**The biaxial strain in the (001) plane that gives Ni7PtSiGe7 (Cm) a chosen strain normal to the plane**

Calculations with SevenNet-0, run in SevenNet 0.13.0, were used to find the biaxial strain in the (001) plane that brings the strain normal to the plane of Ni7PtSiGe7 (Cm) to -2.061 %, allowing a deviation of 0.200 %. For this question the available runs cover -1.6, -0.8, +0.8 and +1.6 % only.

Starting at +0.8 %, the calculation gives -1.088 %.

So far the result is too high. It is known that a crystal that is stretched in a plane usually gets thinner across it, so +1.6 % is the natural next step, and it gives -2.129 %. With this the result falls inside the tolerance, so no further runs are needed.